Adjusting the lattice parameter c of Co2Cu3 (R-3m) by varying the share of Co replaced by Ni

The task is to find the share of Co replaced by Ni at which Co2Cu3 (R-3m) has a lattice parameter c of 31.178 Å, allowing a deviation of 0.002 Å. To do so, we perform calculations with EAM in LAMMPS. Only the settings 0, 7.14, 12.5 and 25 % are available for the calculations.

We begin at 25 % and obtain 31.161 Å. With the first run at an end of the range and its result too low, the remaining candidates lie on one side. 7.14 % is run next and gives 31.183 Å. The last two runs define a straight line, which crosses the target at approximately 11.2 %. At the nearest available setting, 12.5 %, we obtain 31.177 Å. This is within the tolerance of the target, so the search ends here after three runs.